This section finds the strain along [1-100] under uniaxial stress that gives Co5Pd (R32) a mean nearest-neighbour distance of 2.445 Å, within 0.003 Å. All runs used SevenNet-0 as implemented in SevenNet 0.13.0. Only -3, -2, -1 and 0 % are available as settings for the runs.

The first run, at -2 %, gives 2.465 Å. The current result is too high. Because stretching a crystal usually moves its atoms apart, the search moved to -3 %, which gave 2.445 Å. The search stops here, since the result matches 2.445 Å within the tolerance.